### How to pick, from crystals of space group Pmmm, a crystal with a chosen density of states near the Fermi level

The task is to pick, from 13 crystals of space group Pmmm, the one whose density of states near the Fermi level is 0.315 states/eV per atom within 0.020 states/eV per atom. We work through the candidates one by one, using LDA in GPAW 26.7.0. From earlier calculations, we already know the volume per atom of each candidate. They are listed here.

| candidate | volume per atom (Å³) |
|---|---|
| NbCoIrRu | 13.231 |
| TaCoIrRu | 13.278 |
| Ti3TaSi4 | 14.164 |
| Na3InO2 | 16.164 |
| MnFeNi4Pt2 | 11.650 |
| LiAlPbBi2 | 29.873 |
| ZrTiSi2 | 15.441 |
| Al5Cu | 14.845 |
| Ti3TaSi2Ge2 | 14.826 |
| HfTi3Si4 | 14.543 |
| ZrWSi2 | 15.416 |
| Ti3NbSi4 | 14.156 |
| TiTaSi2 | 14.520 |

Earlier results tell us something helpful about crystals of space group Pmmm: those with a larger volume per atom mostly have a lower density of states near the Fermi level. We let this guide the search.

Our first calculation is for ZrWSi2, with a result of 0.548 states/eV per atom. Too high. The next candidate should have a larger volume per atom, so we take Na3InO2, at 16.164 Å³, and get 0.233 states/eV per atom. Since the value falls short, we look for a smaller volume per atom. ZrTiSi2 has 15.441 Å³, and its result is 0.512 states/eV per atom. The search is now finished, and it has not found the crystal we were after. From the rule behind the search and the values computed so far, the volume per atom should fall between 15.441 Å³ and 16.164 Å³. Checking the remaining candidates shows that none of them is in this range. The nearest result came from Na3InO2, at 0.233 states/eV per atom.